To find the strain along [11-20] under uniaxial stress at which LaCuO2 (R-3m) has a band gap of 2.188 eV (within 0.008 eV), I did a series of LDA runs with the unnamed code. The set-up only allows runs at 0, +1, +2 and +3 %, so I can't check any intermediate values.

A first calculation at +2 % came out at 2.242 eV. Too high, then, though from one point there's no telling which way to go. I therefore did a second run at 0 %, which came out at 2.354 eV. A linear estimate from the last two points puts the target at roughly +3.0 %, so the next run was at +3 %, the closest available setting, giving 2.185 eV. That falls within the tolerance, so no further runs were needed.